A crystal with a maximum zone-centre phonon frequency without LO shift of 798.05 cm⁻¹, to within 9.00 cm⁻¹, is to be found among 8 crystals of space group Pm that contain oxygen. Each candidate is calculated in turn with SevenNet-l3i5 in SevenNet 0.13.0.

Earlier calculations provide the mean nearest-neighbour distance of every candidate. The values are shown below.

| candidate | mean nearest-neighbour distance (Å) |
|---|---|
| Ta2NbVO10 | 1.8548 |
| Sc3AlO6 | 2.0023 |
| Si2GeSnO8 | 1.8500 |
| Mg3Zn4CdO8 | 2.0031 |
| ZrHf2SnO8 | 2.0665 |
| Na2TaNbO6 | 2.0500 |
| LaYSc2O6 | 2.1271 |
| NbBiSb2O10 | 1.9736 |

The choice was guided by earlier results for crystals of space group Pm that contain oxygen, in which the maximum zone-centre phonon frequency without LO shift is mostly lower where the mean nearest-neighbour distance is larger.

1. Ta2NbVO10 is calculated first. A maximum zone-centre phonon frequency without LO shift of 923.87 cm⁻¹ is obtained.
2. Since the value is too high, a candidate with a larger mean nearest-neighbour distance is chosen. NbBiSb2O10 (1.9736 Å) gives 801.06 cm⁻¹.

The target 798.05 cm⁻¹ is thereby met, so this crystal was taken as the one looked for.